Which of 9 crystals of space group Pmmm has a maximum zone-centre phonon frequency without LO shift of 273.54 cm⁻¹, to within 20.00 cm⁻¹? We calculate the maximum zone-centre phonon frequency without LO shift with PET-OMat-S in UPET, one candidate at a time.

For reference, the table below lists the mean nearest-neighbour distance of every candidate, taken from earlier calculations.

<table>
<tr><th>candidate</th><th>mean nearest-neighbour distance (Å)</th></tr>
<tr><td>ZrTa3Si4</td><td>2.6395</td></tr>
<tr><td>HfTi2WO8</td><td>2.0176</td></tr>
<tr><td>TiTaPtRu</td><td>2.7441</td></tr>
<tr><td>AlCuAg</td><td>2.6135</td></tr>
<tr><td>ZrTiSi2</td><td>2.6973</td></tr>
<tr><td>Mg3HgTe2Se2</td><td>2.8559</td></tr>
<tr><td>MnFe2Ni4Pd</td><td>2.5011</td></tr>
<tr><td>ScCrH2</td><td>1.8128</td></tr>
<tr><td>TiAl2W</td><td>2.7139</td></tr>
</table>

For crystals of space group Pmmm, previous results suggest that the maximum zone-centre phonon frequency without LO shift is mostly lower where the mean nearest-neighbour distance is larger. The choice is guided by this.

1. The first candidate is AlCuAg, with a maximum zone-centre phonon frequency without LO shift of 310.73 cm⁻¹.
2. The value exceeds the target, so we turn to a crystal with a larger mean nearest-neighbour distance. For ZrTa3Si4, at 2.6395 Å, the result is 410.32 cm⁻¹.
3. The result for ZrTa3Si4 moved away from the target, against the rule of thumb, so the mean nearest-neighbour distance is evidently not all that counts. We continue the search. To bring the value down, we pick TiTaPtRu, whose mean nearest-neighbour distance of 2.7441 Å is larger. This yields 263.45 cm⁻¹.

So this crystal is the answer, matching 273.54 cm⁻¹ closely enough.